Which biaxial strain in the (001) plane gives Zr3N2O3 (Cmc2_1) the mean nearest-neighbour distance we want?

For Zr3N2O3 (Cmc2_1), which biaxial strain in the (001) plane gives a mean nearest-neighbour distance of 2.080 Å, within 0.001 Å? I find out by running PBEsol calculations in VASP 6.6.1. You can choose among 0, +0.75, +1.5 and +2.25 %, since these are the settings at which runs can be done.

The first calculation is at 0 %. It gives 2.072 Å.

The current result is too low. I use the fact that stretching a crystal usually moves its atoms apart to choose the side, and run +0.75 %. The result is 2.081 Å.

This is within the tolerance of the target, so I stop here after two runs.